The task here is to find the strain along [11-20] under uniaxial stress at which GaS (R-3m) has a minimum direct gap of 2.977 eV, allowing 0.020 eV either way. The calculations use B3PW91 in VASP. The geometries were fixed in advance by a relaxation with HSE06+D3, and these calculations used them as they were. For this question, I am limited to -1.2, 0, +1.2 and +2.4 %.

A run at +2.4 % comes first, and it yields 2.699 eV.

The first run sat at one end of the available settings and fell short. That leaves me settings on one side only. The next is 0 %, and it gives 2.969 eV. That is close enough to the target of 2.977 eV, and I stop after two runs.